Screening of crystals of space group P6/mmm for a given density

Among 12 crystals of space group P6/mmm, a crystal with a density of 11.1 g/cm³, within 0.5 g/cm³, is sought. Candidates are calculated one after another with PBE, using VASP. The table below gives the known mean atomic mass of every candidate.

| candidate | mean atomic mass (u) |
|---|---|
| LaYGa4Rh6 | 94 |
| ScRe6Sn6 | 144 |
| SrCaPt10 | 173 |
| LaPt5 | 186 |
| VAl2 | 35 |
| KNi2Hg9 | 163 |
| Cs2Cd3P2Se | 93 |
| LaZn3C2 | 60 |
| ScCo3B2 | 41 |
| MgBi2 | 147 |
| YMn6Si2Ge2Sn2 | 66 |
| Cs2Cd3As2Se | 104 |

Earlier results show a trend for crystals of space group P6/mmm: those with a higher mean atomic mass mostly have a higher density. Candidates are chosen with this in mind.

For Cs2Cd3As2Se, the first candidate, the result is 2.8 g/cm³. This is below the target, so a crystal with a higher mean atomic mass is taken next. The choice is LaPt5, whose mean atomic mass is 186 u, and it gives 16.2 g/cm³. This is above the target, so a crystal with a lower mean atomic mass is taken next. The choice is MgBi2, whose mean atomic mass is 147 u, and it gives 8.0 g/cm³. Joining the last two results by a straight line places the target near a mean atomic mass of 162 u. Among the candidates left, KNi2Hg9 (163 u) is the closest, and its calculation yields 10.8 g/cm³. The result matches the target of 11.1 g/cm³ within the tolerance, so this crystal is the one sought, found after four runs.